This section concerns the strain along [010] under uniaxial stress needed for the transverse strain of CaZr3Pb2O9 (Amm2) to reach 0.7 %, within a tolerance of 0.1 %. I ran PBEsol calculations in Quantum ESPRESSO 7.5 at successive settings. Calculations can be carried out only at the following settings: -2, -1, +1 and +2 %.

I started the search at +1 %, which gave -0.3 %. Given that a crystal that is stretched in one direction usually shrinks across it, and that the value so far was too low, the appropriate next setting was -1 %. At this setting I found 0.4 %. From a linear estimate through the last two points, the target should lie at roughly -1.9 %. I chose -2 % as the nearest available setting, which gave 0.7 %. With this value inside the tolerance, I stopped the search after three runs in total.